The aim is to find the pressure that brings the effective hole mass of S (P3_221) to 0.42 mₑ, to within 0.02 mₑ. Calculations use PBE+D3(BJ) in VASP. We can run at 0, 1.5, 3 and 4.5 GPa only.

First, at 0 GPa: 0.82 mₑ. Since the opening run used a limiting setting and its value was too high, only one side is left to try. Running 1.5 GPa next gives 0.63 mₑ. Drawing a straight line through the last two points puts the target near 3.2 GPa. We run the closest available setting, 3 GPa, and get 0.53 mₑ. The linear estimate from the last two runs is about 4.7 GPa. At 4.5 GPa, the nearest setting available, the result is 0.43 mₑ. Since this falls within the tolerance, no further run is needed.